### Finding the biaxial strain in the (001) plane that gives Ta2WS6 (Cm) the volume per atom we want

We now use GPAW 26.7.0 and PBE+D3(BJ) to find out at what biaxial strain in the (001) plane the volume per atom of Ta2WS6 (Cm) comes to 18.82 Å³, allowing a tolerance of 0.03 Å³. Each calculation has to use one of the settings listed here: 0, +0.75, +1.5 and +2.25 %.

A first run at 0 % returns 18.14 Å³. At the moment the value is too low. It helps to recall that stretching a crystal usually gives it more volume. Following this, we choose +1.5 %, and the result is 18.61 Å³.

A straight line through the last two runs reaches the target at about +2.17 %. The nearest setting available is +2.25 %, which gives 18.83 Å³. We have found it: +2.25 % gives 18.83 Å³, close enough to 18.82 Å³.